Searching crystals of space group P-3m1 that contain silver for a target mean nearest-neighbour distance

Which of 12 crystals of space group P-3m1 that contain silver has a mean nearest-neighbour distance of 3.05 Å, within 0.02 Å? We calculate the mean nearest-neighbour distance with PET-OMAD-S in UPET 0.3.1, one candidate after another.

Each candidate comes with a known mean atomic mass, collected in the table below.

\begin{tabular}{lr}
\hline
candidate & mean atomic mass (u) \\
\hline
Y3ZnAg2 & 91.3 \\
InAg & 111.3 \\
AlAg & 67.4 \\
Cu2Ag & 78.3 \\
Ag2W3O9 & 65.1 \\
NaAgCl2 & 50.4 \\
Y3AgIr2 & 126.5 \\
AgPt & 151.5 \\
Sc3AgIr2 & 104.5 \\
La3ZnAg2 & 116.3 \\
TiAg & 77.9 \\
Y3Zn2Ag & 84.2 \\
\hline
\end{tabular}

Among crystals of space group P-3m1 that contain silver, a higher mean atomic mass mostly goes with a larger mean nearest-neighbour distance, according to earlier results. The search uses this to pick the next candidate.

1. Our first calculation, for La3ZnAg2, gives a mean nearest-neighbour distance of 3.21 Å.
2. This is too high, so we turn to a crystal with a lower mean atomic mass: Y3ZnAg2, with 91.3 u, which gives 3.06 Å.

This crystal meets the target of 3.05 Å, and the search stops.